# Screening crystals of space group Pm that contain bismuth for a target band gap

We looked for a crystal with a band gap of 0.740 eV, give or take 0.040 eV, among 12 crystals of space group Pm that contain bismuth. Candidates were calculated one by one with PBE in GPAW 26.7.0. From earlier calculations, the candidates have the following values of volume per atom:

| candidate | volume per atom (Å³) |
|---|---|
| BiSb3Te4Se2 | 33.31 |
| Cs3KAg2Bi2 | 43.89 |
| Cs2K2Ag2BiSb | 40.86 |
| AlGa3Bi2As2 | 28.37 |
| ScBiSb2Te4Se2 | 33.12 |
| Sc2BiSbTe4Se2 | 32.33 |
| GeSnBiSb3Te8 | 31.85 |
| Cs3KAg2BiSb | 42.80 |
| Al2Ga2BiAs3 | 26.03 |
| CsK3Ag2BiSb | 38.35 |
| Zn2PbBi | 24.30 |
| In3BiAsP | 31.48 |

For crystals of space group Pm that contain bismuth, earlier results point to a rule: a larger volume per atom usually means a larger band gap. That guides the choice of candidates.

A first calculation for Cs2K2Ag2BiSb gives a band gap of 0.929 eV. Since that is too high, we pick CsK3Ag2BiSb, whose volume per atom is smaller at 38.35 Å³. Its result is 0.869 eV. The last two results, joined by a straight line, point to a volume per atom near 32.95 Å³. Of the remaining crystals, ScBiSb2Te4Se2 fits best (33.12 Å³). Its result is 0.725 eV. This is the crystal the search was after, found after three runs.